We have 10 crystals that contain germanium, and we want the one whose minimum direct gap comes to 4.956 eV, give or take 0.100 eV. Each candidate gets its own RPBE calculation in GPAW. The crystal structures were relaxed beforehand with PBE, and these calculations start from those structures. Here is the mean atomic mass of each candidate, known before the search starts.

| candidate | mean atomic mass (u) |
|---|---|
| Si5Ge (Amm2) | 36 |
| HfSiGe2N4O2 (P1) | 44 |
| GeO2 (rutile) | 35 |
| Zr2HfGeO8 (P-42m) | 47 |
| Si3Ge5 (Cm) | 56 |
| Cs2Ge2Br3Cl3 (P-4m2) | 76 |
| Si2GeO6 (C2) | 25 |
| SiGe (wurtzite) | 50 |
| SiGe (zinc blende) | 50 |
| Zr3GeO8 (I-42m) | 40 |

Earlier results for crystals that contain germanium show that those with a higher mean atomic mass mostly have a smaller minimum direct gap, and we use this to guide the choice.

Our first choice is Zr2HfGeO8, and we get 3.906 eV.

As the result falls short of the target, Zr3GeO8, with a lower mean atomic mass of 40 u, is calculated next and gives 4.201 eV.

This is below the target. The next crystal is Si5Ge, whose mean atomic mass of 36 u is lower. It gives 0.640 eV.

Si5Ge doesn't follow the rule of thumb, since its result lies further from the target. So there is more to it than the mean atomic mass. With the value below the target, Si2GeO6 is tried next for its lower mean atomic mass of 25 u. The result is 4.935 eV.

This is the one, so we stop the search here.